This search looks for the biaxial strain in the (111) plane that brings the Fermi velocity of MgAu (CsCl type) to 13.223 ×10⁵ m/s. A deviation of up to 0.008 ×10⁵ m/s is accepted. All runs use PBE in VASP. The set of possible settings was limited to -3, -1.5, 0, +1.5 and +3 %.

The starting point is 0 %. It gives 13.369 ×10⁵ m/s. The target is lower than this. A second point at +1.5 % is taken to find the direction. It returns 13.277 ×10⁵ m/s.

Fitting a straight line to the last two runs points to about +2.4 %. We take +3 % as the nearest option. The result is 13.225 ×10⁵ m/s. The tolerance is met, and the search stops after three runs.

Each run mentioned so far appears in the table below. Rows follow the order in which the runs were made.

| strain (%) | mean Fermi velocity (×10⁵ m/s) |
|---|---|
| 0 | 13.369 |
| 1.5 | 13.277 |
| 3 | 13.225 |